To identify which of 14 crystals that contain silicon had a formation energy of -0.7249 eV/atom within 0.1000 eV/atom, the candidates were calculated individually with PBEsol in Quantum ESPRESSO. The table below gives the volume per atom of every candidate, as known from previous calculations.

| candidate | volume per atom (Å³) |
|---|---|
| Co3WSi3Ge (R3) | 12.08 |
| ZrTiV2Si8 (C222) | 13.72 |
| Si3Sn (C2/m) | 23.06 |
| BaGa2Si2O8 (P-3) | 15.18 |
| VWSi (half-Heusler) | 16.64 |
| Pt7Si4 (Imm2) | 14.47 |
| Ca2SiO4 (Pnma) | 13.59 |
| Si5Sn3 (P3m1) | 24.73 |
| VCoSi (half-Heusler) | 12.84 |
| TaWSi4 (Cmmm) | 13.84 |
| NiPdSi2 (Pmn2_1) | 13.25 |
| Co3IrSi4 (R3) | 11.27 |
| Si13Ge (R3m) | 20.20 |
| TiTa2WSi4Ge4 (C222) | 14.76 |

Earlier work on crystals that contain silicon had shown a general tendency for a larger volume per atom to accompany a higher formation energy, and the search followed this tendency. The search began with TiTa2WSi4Ge4, which gave a formation energy of -0.3559 eV/atom. To lower the result, a candidate with a smaller volume per atom was selected, namely NiPdSi2 (13.25 Å³). It gave -0.5497 eV/atom. A straight line through the last two results put the target at a volume per atom of about 11.88 Å³. Of the candidates left, Co3WSi3Ge came nearest, at 12.08 Å³, and it gave -0.3455 eV/atom. Against the expected tendency, Co3WSi3Ge gave a value further from the target, so the volume per atom could not account for everything. Being too high, the result led to the choice of Co3IrSi4, a crystal with a smaller volume per atom of 11.27 Å³, which yielded -0.6704 eV/atom. With this result the search was complete, as the crystal met the target.